In this example, the question is at which strain along [1-100] under uniaxial stress the uniaxial stress of CoNiRuSi6 (P3m1) reaches −1.490 GPa, within 0.300 GPa. To answer it, we run calculations with PBEsol in the unnamed code. Before you choose, check which settings are available. The calculations exist only for -2, -1, +1 and +2 %.

To begin, a run at −2 % yields −2.937 GPa. So far the value is too low. Since more stretching needs more tensile stress, the next setting should lie on the side this points to, so we try −1 %. It gives −1.536 GPa. That is within the tolerance of the target, so the search is finished.